Finding the biaxial strain in the (001) plane that gives ZnP2O6 (Cc) the wanted density

Task: find the biaxial strain in the (001) plane at which the density of ZnP2O6 (Cc) reaches 3.246 g/cm³, within 0.007 g/cm³. We answer this with PET-OMAD-S+D3(BJ) calculations in UPET. You can run the calculation at -1, 0, +1 and +2 %, but at no other setting.

The first run is at 0 %. It gives 3.196 g/cm³. So far the result is too low. We use a known fact here: stretching a crystal usually lowers its density. This points to -1 %, which gives 3.249 g/cm³. This lies within the tolerance. The search took two runs. If we interpolate between the runs, we get exactly 3.246 g/cm³ at about -0.94 %.